The question is which biaxial strain in the (100) plane gives RbLaSn2O6 (P4/mmm) a volume per atom of 13.71 Å³, allowing a deviation of 0.02 Å³. I answer it with VASP, at the PBEsol level. Only the settings -0.75, 0, +0.75 and +1.5 % are open to calculation.

The run at 0 % comes first and gives 13.56 Å³. I next try +1.5 %, because the current value is too low and stretching a crystal usually gives it more volume. The run gives 13.85 Å³. Drawing a straight line through the two latest results, I expect the target at roughly +0.78 %. The nearest setting I can use is +0.75 %. It gives 13.70 Å³. This is within the tolerance, so I stop here.